The target is a formation energy of -0.7329 eV/atom with a tolerance of 0.0300 eV/atom, among 13 crystals that contain lithium. Calculations use PET-OMAD-S in UPET, one candidate at a time. Each candidate's volume per atom is already available from earlier calculations, as shown here.

```
candidate   structure  volume per atom (Å³)
LiAl            Fd-3m                  15.8
NaLi4Ag3S4      P-43m                  17.6
NaLi3Cl4        Pm-3m                  17.9
LiHfGa          P-6m2                  16.4
LiAgSe         P4/mmm                  23.0
LiMgPt6        P4/mmm                  14.5
NaLiTeSe         P3m1                  24.8
CaLi3GaTe4      P-43m                  29.2
LiCu4As2P      P4/mmm                  18.7
LiGaS2           Pmmm                  21.3
LiCu2       CdI2 type                  11.8
LiB          P6_3/mmc                  10.6
LiScAl6         Fm-3m                  16.6
```

The choice follows a trend from earlier results for crystals that contain lithium: where the volume per atom is larger, the formation energy is mostly lower.

We begin with LiAgSe. Its formation energy comes out as -0.3861 eV/atom. The result lies above the target. A crystal with a larger volume per atom comes next, NaLiTeSe (24.8 Å³), and gives -0.7167 eV/atom. That matches the target of -0.7329 eV/atom, and the search among the crystals stops here.